# Finding the biaxial strain in the (110) plane that gives AlAs (zinc blende) a wanted volume per atom

We want the volume per atom of AlAs (zinc blende) to come to 23.45 Å³, within 0.01 Å³, by changing the biaxial strain in the (110) plane. Calculations with CHGNet 0.3.0 in the chgnet package show when it does. The choice is limited to -0.75, 0, +0.75 and +1.5 %, the only settings at which runs can be made.

A first run at 0 % gives 23.57 Å³.

The value is too high. Since stretching a crystal usually gives it more volume, the next setting to try is -0.75 %, which gives 23.45 Å³.

The result is within the tolerance, so no more runs are needed. The search took two runs.